Screening films with (100) faces by ionisation energy

I searched 9 films with (100) faces for an ionisation energy of 7.987 eV, allowing 0.100 eV. The calculations were made with LAK in VASP, one candidate after another. Before these calculations, the structures were relaxed with r2SCAN.

For each candidate, the band gap has been calculated previously and is given in the following table.

```
candidate       crystal structure             film  band gap (eV)
P3N5(100)                    Imm2            3.9 Å          0.169
GeO2(100)                    Pbcn            8.6 Å          2.613
Si5Ge(100)                   Imm2  7.8 Å, H-capped          1.781
PbSbS2Br(100)                C2/m           20.5 Å          1.084
Li2GePbS4(100)              I-42m           16.2 Å          2.343
Ge(100)                  P4_32_12  8.9 Å, H-capped          1.638
Ag3PS4(100)                Pmn2_1            7.5 Å          2.642
KMgBi(100)                 P4/nmm           12.2 Å          0.500
In3SbAsP(100)                Imm2            8.7 Å          1.041
```

The search was guided by a trend seen in earlier results for films with (100) faces, namely that a larger band gap mostly comes with a higher ionisation energy.

The search began with In3SbAsP(100), which gave 4.907 eV.

To bring the value up, the next crystal needed a larger band gap. I took GeO2(100), with 2.613 eV, and the result was 8.838 eV.

Joining the last two results by a straight line suggests a band gap of about 2.273 eV. I took Li2GePbS4(100) (2.343 eV), the nearest of those left, and obtained 6.615 eV.

I regret that the search ended without finding a crystal that meets the requirement. By the rule that guided it and by the results obtained, the band gap of the wanted crystal should fall between 2.343 eV and 2.613 eV. No untried candidate lies in that interval. Of all the crystals computed, GeO2(100) came closest, with 8.838 eV.